Picking one of the crystals of space group Cm that contain phosphorus by its band gap

Which of 8 crystals of space group Cm that contain phosphorus has a band gap of 0.58 eV, within 0.05 eV? To find out, we calculate the band gap for one candidate after another with optB88-vdW in SIESTA.

For each candidate, the volume per atom is known from earlier work, and the table below summarises it.

| candidate | volume per atom (Å³) |
|---|---|
| Ga6AsP5 | 21.8 |
| KPH2SO3 | 13.9 |
| Ga3InAsP3 | 23.3 |
| Al4PN3 | 13.0 |
| B6AsP5 | 12.5 |
| Ga3SbAsP3 | 23.4 |
| Al6AsP5 | 21.7 |
| AlGa3AsP3 | 22.0 |

For crystals of space group Cm that contain phosphorus, earlier results suggest that the volume per atom and the band gap mostly move in opposite directions, so those with a larger volume per atom tend to have a smaller band gap. This guides the choice.

The search begins with Al6AsP5, at 1.61 eV. That is too high, so a crystal with a larger volume per atom is next: Ga3SbAsP3, whose volume per atom is 23.4 Å³. It gives 0.00 eV. A straight line through the last two results puts the target at a volume per atom of about 22.8 Å³. Of the remaining candidates, Ga3InAsP3 comes nearest with 23.3 Å³, and it gives 0.58 eV. This is the crystal we were looking for, so the search ends here, after three runs.